## Determination of the biaxial strain in the (100) plane that yields a target band gap in Y2Si2O7 (C2/m)

For Y2Si2O7 (C2/m), the biaxial strain in the (100) plane is sought at which the band gap comes to 4.849 eV, with a tolerance of 0.008 eV. The runs are PBE calculations performed in CP2K 2026.2. The crystal structures used here had previously been relaxed with r2SCAN. Within the present scheme, calculations are possible exclusively at -3, -2, -1 and 0 %.

At 0 %, the first calculation yields 4.925 eV.

The search began at an extreme of the available settings. The value obtained there was too high, which leaves only settings on one side. Of these, -1 % is taken next and gives 4.910 eV.

The change was in the right direction but insufficient, so the next run is made further on, at -3 %. It yields 4.762 eV.

A straight line through the last two runs reaches the target at about -1.8 %. The nearest available setting, -2 %, gives 4.844 eV.

Since this is within the tolerance, the search terminates here, having required four runs.

A complete record of the runs described above, in the order in which they were made, is given in the following table.

```
strain (%),band gap (eV)
0,4.925
-1,4.910
-3,4.762
-2,4.844
```